This section searches for the strain along [001] under uniaxial stress that brings the density of PbTe (rock salt) to 7.889 g/cm³, to within 0.005 g/cm³, using PW91 calculations in GPAW. The choice is limited to 0, +0.5, +1 and +1.5 %, since these are the only settings at which runs can be made.

At 0 %, the first run yields 7.925 g/cm³. It is known that stretching a crystal usually lowers its density. As the value obtained so far is too high, the search moves to +0.5 %, and the result there is 7.890 g/cm³. This is close enough to the target to fall within the tolerance, and the search finishes with two runs.